Screening crystals of space group Pnma by Debye temperature

Which of 8 crystals of space group Pnma gives a Debye temperature of 152.17 K? We accept results within 10.00 K. Calculations use PBEsol in VASP, one candidate at a time. The table below shows the volume per atom for each candidate. These values come from earlier calculations.

| candidate | volume per atom (Å³) |
|---|---|
| ZrPtSi | 16.071 |
| NbPtSi | 14.967 |
| ZrPdSi | 16.083 |
| Sr2Ge | 32.539 |
| BaBr2 | 32.735 |
| LaSi | 24.758 |
| SrZrO3 | 13.714 |
| ZrNiSi | 14.607 |

Earlier results for crystals of space group Pnma show a trend. Those with a larger volume per atom mostly have a lower Debye temperature. We use this to guide the choice.

We start with Sr2Ge. The result is 209.77 K. Above target. The next choice is BaBr2, with a larger volume per atom of 32.735 Å³. Its result is 151.50 K. The result is close enough to the target. So this crystal is the one we wanted.